To find which of 10 crystals of space group C2/m has a mean nearest-neighbour distance of 2.1515 Å within 0.0200 Å, I calculated the candidates one by one with SevenNet-l3i5 in SevenNet.

I used the already known mean atomic masses of the candidates, collected in the following table.

| candidate | mean atomic mass (u) |
|---|---|
| Al5In | 41.6 |
| Sr4NbBiO8 | 55.7 |
| CsRbLi4Cl6 | 38.2 |
| Ga3AlN4 | 36.5 |
| Sr4NbAsO8 | 46.2 |
| TiSi3O8 | 21.7 |
| Sr4NbSbO8 | 49.5 |
| Sc2AlGaInN5 | 37.1 |
| WP2 | 81.9 |
| Ti2CN | 30.4 |

In earlier results for crystals of space group C2/m, the ones whose mean atomic mass is higher mostly have a mean nearest-neighbour distance that is larger. This trend, which I apply only within crystals of space group C2/m, guided the choice.

The mean nearest-neighbour distance of Sr4NbSbO8, the first candidate, is 2.1926 Å. The value is above the target. Moving to a lower mean atomic mass, I calculated Sr4NbAsO8, whose mean atomic mass is 46.2 u, and found 2.1604 Å. This meets the target: Sr4NbAsO8 has 2.1604 Å, and I stopped after two runs.